Sought is the biaxial strain in the (0001) plane at which Si6GeC5 (P31m) has a volume per atom of 11.495 Å³ (within 0.040 Å³). Calculations with PET-OMat-S in UPET are used for this. Runs may be carried out at -2, -1, 0, +1 and +2 %, and at no other settings.

The first run is made at 0 %, and 11.945 Å³ is obtained. Because stretching a crystal usually gives it more volume, a value that is too high indicates on which side the next setting should lie. The setting -1 % was taken and yielded 11.733 Å³. The linear estimate from the last two runs is about -2.1 %. At -2 %, the closest setting available, 11.518 Å³ is obtained. With this, the target of 11.495 Å³ is met within the tolerance, and the search is ended.

The table below lists every run described above, in the order in which it was performed.

```
strain (%)  volume per atom (Å³)
0                         11.945
-1                        11.733
-2                        11.518
```